A target band gap among crystals of space group Pna2_1

One at a time, 9 crystals of space group Pna2_1 are calculated with PBEsol in GPAW 26.7.0 until one has a band gap of 4.0 eV, within 0.1 eV. Each candidate has a known volume per atom from earlier calculations. They are as follows.

| candidate | volume per atom (Å³) |
|---|---|
| MgSiAs2 | 23.51 |
| MgGeAs2 | 24.76 |
| ZnP2 | 19.37 |
| InAlN2 | 12.72 |
| ZnCl2 | 24.89 |
| MgSiN2 | 10.71 |
| MgSiP2 | 20.88 |
| MgSiSb2 | 29.82 |
| BeSiN2 | 8.43 |

For crystals of space group Pna2_1, earlier results link a larger volume per atom with a smaller band gap in most cases. That trend steers the choice of candidate.

The first candidate is MgSiP2, with a band gap of 1.7 eV.

Since the value is too low, MgSiN2 is chosen for its smaller volume per atom of 10.71 Å³. Its result is 4.1 eV.

This crystal is the one sought. The search is complete after two runs.